This entry records a search among 8 films with (11-20) faces that contain tin for an ionisation energy of 4.66 eV, within 0.01 eV. I run PBEsol in VASP 6.6.1 for one candidate at a time. For reference, here is the band gap of every candidate from earlier calculations.

| candidate | crystal structure | film | band gap (eV) |
|---|---|---|---|
| Li2SnN2(11-20) | P-3m1 | 9.8 Å | 0.796 |
| SiGeSn(11-20) | P3m1 | 6.2 Å, H-capped | 1.267 |
| Sn2PbSe3(11-20) | P-3m1 | 8.5 Å | 0.688 |
| Cd2SnTeSe2(11-20) | P3m1 | 8.4 Å | 0.314 |
| SnPbTeSe(11-20) | R3m | 8.7 Å | 0.714 |
| Si2GeSn(11-20) | R3m | 10.2 Å, H-capped | 0.849 |
| SnC(11-20) | wurtzite | 5.3 Å, H-capped | 2.926 |
| SnPb4TeSe4(11-20) | R3m | 8.7 Å | 0.764 |

In earlier results for films with (11-20) faces that contain tin, the band gap and the ionisation energy mostly rise together, with a larger band gap usually meaning a higher ionisation energy. This guides my choice.

Starting with SnPbTeSe(11-20), I obtain an ionisation energy of 4.61 eV.

The value falls short, so the next candidate is Si2GeSn(11-20), with the larger band gap of 0.849 eV. I get 4.47 eV.

The result for Si2GeSn(11-20) moved away from the target, against the rule of thumb, so the band gap is not all that counts. I continue the search. To bring the value up I go to a larger band gap: SiGeSn(11-20) at 1.267 eV gives 4.67 eV.

I stopped here, since this crystal fits the target of 4.66 eV.